Search among crystals that contain germanium for a specified maximum zone-centre phonon frequency without LO shift

Question: which of 8 crystals that contain germanium has a maximum zone-centre phonon frequency without LO shift of 902.04 cm⁻¹, within 6.00 cm⁻¹? The maximum zone-centre phonon frequency without LO shift is calculated for one candidate at a time with PET-MAD-S 1.6 in UPET. From earlier calculations, the mean nearest-neighbour distance of each candidate is:

```json
[
  {"candidate": "TaSi5Ge4C2", "structure": "Pm", "mean nearest-neighbour distance (Å)": 2.12},
  {"candidate": "WSiGe", "structure": "P4/nmm", "mean nearest-neighbour distance (Å)": 2.60},
  {"candidate": "Cs2GeSnBr2Cl4", "structure": "I4/mmm", "mean nearest-neighbour distance (Å)": 2.92},
  {"candidate": "ZnGeAsP", "structure": "R3m", "mean nearest-neighbour distance (Å)": 2.34},
  {"candidate": "Mg4SiGe", "structure": "R-3m", "mean nearest-neighbour distance (Å)": 2.74},
  {"candidate": "LiHfGe", "structure": "I4/mmm", "mean nearest-neighbour distance (Å)": 2.70},
  {"candidate": "W5Si9Ge", "structure": "Fmm2", "mean nearest-neighbour distance (Å)": 2.60},
  {"candidate": "SrGeS3", "structure": "R3m", "mean nearest-neighbour distance (Å)": 2.70}
]
```

As earlier results for crystals that contain germanium show, a larger mean nearest-neighbour distance usually means a lower maximum zone-centre phonon frequency without LO shift. Candidates are chosen with this in mind. Run 1: ZnGeAsP, with 373.96 cm⁻¹. With the result too low, the search moves to TaSi5Ge4C2, whose mean nearest-neighbour distance is 2.12 Å, a smaller value. It yields 901.17 cm⁻¹. That matches the target of 902.04 cm⁻¹, and the search ends after two runs.